For ZnSiN2 (R-3m), we want a band gap of 2.353 eV (within 0.010 eV) and ask which biaxial strain in the (11-20) plane gives it. Calculations with PBE in CP2K were used to find out. The geometries were relaxed first, using PBEsol, and then kept fixed for these calculations. The runs were limited to -2, -1, 0, +1 and +2 %, so no other settings were available to us.

The first run, at 0 %, gives 2.301 eV. Since this is too low and we do not yet know which way the value changes, we also ran +1 %, which gives 2.188 eV.

The last step went the wrong way, so we tried -2 %, on the other side. It gives 2.354 eV. That lies within the tolerance of the target, so no more runs are needed.